Search among 8 crystals that contain gallium for a Young's modulus of 51.52 GPa, tolerance 6.00 GPa. Method: MACE-MPA-0 in MACE, one candidate per run.

From earlier calculations, the volume per atom of every candidate is known. It is listed below.

```
candidate           volume per atom (Å³)
Sc4GaN5 (R-3m)                     11.10
Ga2InBiO6 (P-3m1)                  12.87
AlGa4As4P (Imm2)                   22.99
Ga5AsP2N2 (I-4m2)                  17.40
AlGa3In4O12 (R3)                   11.37
Al2Ga2Sb3P (P-4m2)                 27.41
GaIn4Sb5 (R3m)                     34.85
Li4GaAu2Pb (R3m)                   16.98
```

Guide for the choice: among crystals that contain gallium, a larger volume per atom has mostly come with a lower Young's modulus in earlier results.

1. The first run is on Ga5AsP2N2. It gives 87.12 GPa.
2. The result is above target. We move to a larger volume per atom and pick AlGa4As4P (22.99 Å³). Result: 95.11 GPa.
3. The run on AlGa4As4P did not follow the volume per atom trend. The result moved away from the target. The search goes on. Since the result is too high, we go to a larger volume per atom: Al2Ga2Sb3P, at 27.41 Å³, gives 73.09 GPa.
4. Too high. We choose GaIn4Sb5, with a larger volume per atom of 34.85 Å³. It gives 47.77 GPa.

This is the crystal that was looked for. The search ends after four runs.